**Searching among films with (110) faces that contain gold for a chosen work function**

Suppose we need a crystal with a work function of 4.139 eV, within 0.070 eV, and we have 13 films with (110) faces that contain gold to choose from. The work function is calculated with PBE in VASP, one candidate at a time.

The table below lists the mean nearest-neighbour distance of all candidates, taken from calculations done earlier.

| candidate | crystal structure | film | mean nearest-neighbour distance (Å) |
|---|---|---|---|
| ScAuGe(110) | half-Heusler | 6.7 Å | 2.7064 |
| Fe2CoAu(110) | Pmmm | 4.3 Å | 2.4347 |
| LuAu(110) | CsCl type | 5.0 Å | 2.9028 |
| ZnAu(110) | CsCl type | 13.5 Å | 2.7477 |
| Ga2Cu5Au3(110) | – | 10 Å, Ga at the surface | 2.6914 |
| LaMgAlAu(110) | F-43m | 12.7 Å | 2.9753 |
| Ni2AuIr(110) | Pmmm | 4.3 Å | 2.5475 |
| MnCo2Au(110) | Pmm2 | 8.6 Å | 2.4603 |
| Au(110) | bcc | 9.3 Å | 2.8509 |
| HfAuPd(110) | – | 10 Å, Au at the surface | 2.7849 |
| InAgAu2Sn2(110) | – | 9 Å, Ag at the surface | 2.8089 |
| LuAuSn(110) | half-Heusler | 11.8 Å | 2.8604 |
| MgAu(110) | CsCl type | 9.3 Å | 2.8190 |

Earlier results for films with (110) faces that contain gold show that those with a larger mean nearest-neighbour distance mostly have a smaller work function, and we can use this to guide our choice. Our first choice is ScAuGe(110). Its work function turns out to be 4.355 eV. The result is too high. Following our rule, we turn to HfAuPd(110), which has a larger mean nearest-neighbour distance of 2.7849 Å, and obtain 4.494 eV. The rule of thumb did not work for HfAuPd(110), whose result lies further from the target. The mean nearest-neighbour distance is evidently not the whole story, and we keep searching. Since the result is too high, the next candidate should have a larger mean nearest-neighbour distance. LuAu(110), at 2.9028 Å, gives 3.494 eV. From a linear estimate based on the last two results, the target lies at a mean nearest-neighbour distance of about 2.8268 Å. Among those left, MgAu(110) is nearest (2.8190 Å) and gives 4.106 eV. That is close enough to 4.139 eV, which makes this crystal the one we wanted. We needed four runs to find it.